Goal: the biaxial strain in the (0001) plane at which Ge2SnTe3 (P-3m1) has a density of 6.536 g/cm³, within 0.010 g/cm³. Calculations with PBEsol in GPAW 26.7.0. Runs are possible only at -2, -1, 0, +1 and +2 %.

Start at 0 %, giving 6.564 g/cm³. Value too high. Because stretching a crystal usually lowers its density, the search moves to +1 %. Result: 6.492 g/cm³. 0 % and +1 % are neighbouring settings, and the target of 6.536 g/cm³ falls between their results, yet neither result is within tolerance. The search ends without a match. The closest result is 6.564 g/cm³, for 0 %. Linear interpolation puts the target at about +0.4 %.